We have 13 crystals that contain silver and want one with a volume per atom of 14.320 Å³, allowing 0.900 Å³. Calculations with BEEF-vdW in VASP are made for one candidate at a time. For every candidate the mean atomic mass is known beforehand, and we list it below.

| candidate | structure | mean atomic mass (u) |
|---|---|---|
| Y2CuAgO4 | P-3m1 | 51.65 |
| Y2CuAgO4 | P-6m2 | 51.65 |
| ZrAlAgTe4 | I-4 | 105.21 |
| MgAg2SiSe4 | I-42m | 73.00 |
| Al4Co2AgRu | I4/mmm | 54.34 |
| AlAgPbTe4 | I-4 | 121.78 |
| Mg2AlAgSe4 | I-42m | 62.42 |
| MgCuAgSiSe4 | I-4 | 67.46 |
| ScAgO2 | R-3m | 46.21 |
| ZnAg2SnSe3S | Cm | 83.60 |
| InTlAg2S4 | I-4 | 82.90 |
| Ag4TeSe5 | I4/m | 95.39 |
| AgPtMo6 | Pm-3 | 109.83 |

Among crystals that contain silver, a higher mean atomic mass has mostly gone together with a larger volume per atom in earlier results, and this guides our choice.

We begin with AlAgPbTe4, for which the calculation gives 36.532 Å³.

Too high, then, and so the next candidate should have a lower mean atomic mass. We take Y2CuAgO4 (P-3m1) (51.65 u) and find 16.493 Å³.

The value lies above the target. Moving to a lower mean atomic mass, we calculate ScAgO2, whose mean atomic mass is 46.21 u, and get 14.400 Å³.

This crystal meets the requirement, which completes the search.